Runs with PBE in Quantum ESPRESSO were used to locate the pressure at which the density of MgAg (CsCl type) equals 6.669 g/cm³ to within 0.050 g/cm³. The set of possible settings is fixed: 0, 4, 8, 12 and 16 GPa.

At 0 GPa, the first calculation gives 5.918 g/cm³.

So far the value is too low. The next setting follows from the fact that pressure raises the density, which points to 8 GPa. Its result is 6.529 g/cm³.

The last step went the right way but not far enough, so the next run is at 12 GPa, further along. It gives 6.774 g/cm³.

Settings 8 GPa and 12 GPa are neighbours, and their results enclose 6.669 g/cm³. Neither is close enough. The nearest result is 6.774 g/cm³, from 12 GPa. Drawing a straight line between the two, the target would be reached near 10.3 GPa.